### A search of crystals that contain nickel for a given maximum atomic spin moment

Goal: a maximum atomic spin moment of 0.8 μB, within 0.1 μB, among 11 crystals that contain nickel. Candidates are run singly with PBEsol in the unnamed plane-wave code.

For each candidate, the density of states near the Fermi level is available from earlier calculations. The values are as follows.

```
candidate	DOS within 0.2 eV of the Fermi level (states/eV per atom)
Fe4Ni (C2/m)	1.13
FeNi4Pd2Pt (Pmm2)	1.12
Fe2Ni (I4/mmm)	0.81
Ni7Pd (Fm-3m)	1.60
MgCd2NiO4 (P3m1)	0.23
CoNi8 (I4/mmm)	1.36
NiCu2Ru (I4/mmm)	1.18
Fe4CoNi5 (P4/mmm)	0.72
Ni7Cu (Fm-3m)	1.38
Co3Ni3Cu2 (P-4m2)	1.30
FeCo4Ni4 (I4/mmm)	1.02
```

In earlier results for crystals that contain nickel, the density of states near the Fermi level and the maximum atomic spin moment mostly move in opposite directions. A candidate with a higher density of states near the Fermi level is therefore expected to have a smaller maximum atomic spin moment.

FeCo4Ni4 is calculated first and gives 2.6 μB.

Ni7Pd follows, chosen for its higher density of states near the Fermi level of 1.60 states/eV per atom. Result: 0.7 μB.

This is close enough to 0.8 μB. The crystal sought has been found after two runs.